Calculations with PET-OMAD-S in UPET 0.3.1 were made, one candidate at a time, to find which of 10 crystals of space group P-43m that contain antimony had a Debye temperature of 239.3 K within 10.0 K.

The mean atomic mass of each candidate was already known and is listed below.

```
candidate,mean atomic mass (u)
Al3GaSb4,79.7
Mg4Ag4Bi3Sb,106.4
Cu3SbTe4,102.8
B4Sb3As,60.4
B4SbAs3,48.7
Al4SbAs3,56.8
Mg4Ag4SbAs3,72.9
Ga4SbAs3,78.2
AlGa3Sb4,90.4
In4SbAs3,100.7
```

The candidates were ordered using earlier results for crystals of space group P-43m that contain antimony: in those, a higher mean atomic mass mostly meant a lower Debye temperature. The search began with Al4SbAs3, which gave 339.5 K. The result was too high. Next came Ga4SbAs3, with a higher mean atomic mass of 78.2 u, which gave 294.7 K. From the last two results, a linear estimate placed the target near a mean atomic mass of 104.7 u. The candidate closest to this, Mg4Ag4Bi3Sb with 106.4 u, gave 163.3 K. Drawing a straight line through the last two results gave a mean atomic mass of about 90.1 u. AlGa3Sb4, at 90.4 u, was closest among those left and gave 245.7 K. Its result matched 239.3 K within the tolerance, which made it the crystal looked for.